**Searching films that contain oxygen for a crystal with a target ionisation energy**

The task was to identify, among 12 films that contain oxygen, a crystal with an ionisation energy of 8.01 eV ± 0.20 eV. I calculated candidates one by one using LDA in GPAW 26.7.0.

From earlier calculations I already have the band gap for every candidate, as shown in the following table.

```
candidate	crystal structure	film	band gap (eV)
YTaO4(010)	P2/c	5.4 Å	4.71
GeO2(100)	rutile	8.8 Å	2.29
SrO(110)	rock salt	3.6 Å	1.92
Si2N2O(010)	Cmc2_1	11.0 Å	3.12
Na4Br2O(001)	I4/mmm	7.3 Å	2.21
Ag6SO2(111)	–	8 Å, S at the surface	1.00
SrCd2Sn3O9(0001)	–	15 Å, Sr at the surface	1.69
ZrHfO4(110)	I4_1/a	7.1 Å	3.44
MgSnO3(0001)	R-3	18.6 Å	3.01
SiO2(001)	P4_12_12	5.1 Å	3.41
MgZn3O4(11-20)	P3m1	6.4 Å	1.80
Ga2O3(0001)	R-3c	4.5 Å	2.28
```

To choose among the candidates, I rely on earlier results for films that contain oxygen, which show that those with a larger band gap mostly have a higher ionisation energy. I started with MgZn3O4(11-20) and obtained 6.13 eV. To bring the value up, I picked MgSnO3(0001), with a larger band gap (3.01 eV), and got 6.32 eV. Since the value falls short of the target, I took ZrHfO4(110), whose band gap is larger at 3.44 eV. The result was 6.02 eV. For ZrHfO4(110) the value moved the wrong way, so the band gap is only a rough guide. The search continued. Since the value falls short of the target, I took YTaO4(010), whose band gap is larger at 4.71 eV. The result was 7.95 eV. With this result inside the tolerance, I have found the crystal, after four runs.